To find which of 10 crystals that contain magnesium has a band gap of 1.64 eV within 0.08 eV, calculations with PBE+D3 in SIESTA were carried out candidate by candidate. Prior to these calculations, the structures were relaxed with PBEsol. Known values of mean atomic mass for the candidates are given in the table.

```
candidate          mean atomic mass (u)
Lu2MgS4 (spinel)                     72
Mg5SeS4 (R3m)                        33
Mg2SiSnN4 (I-4)                      31
MgHg2PbS4 (P3m1)                     95
MgHg4S5 (I-4m2)                      99
Mg2SiGeN4 (P2_1)                     26
MgZnO2 (P4/mmm)                      30
MgZn3SeS3 (Cm)                       49
MgSiO3 (Cm)                          20
Mg2ZnCdO4 (P-4m2)                    36
```

Among crystals that contain magnesium, a higher mean atomic mass has been found in earlier results to go mostly with a smaller band gap, and the choice of candidates was guided accordingly.

The first candidate is Mg2SiGeN4, whose band gap was calculated as 3.52 eV. The target having been exceeded, MgHg2PbS4 was chosen for its higher mean atomic mass of 95 u. Its calculation gave 0.79 eV. A straight line through the last two results indicates a mean atomic mass near 74 u. Among those left, Lu2MgS4 (72 u) is nearest and gave 1.68 eV. With this, the sought crystal was found after three runs in total.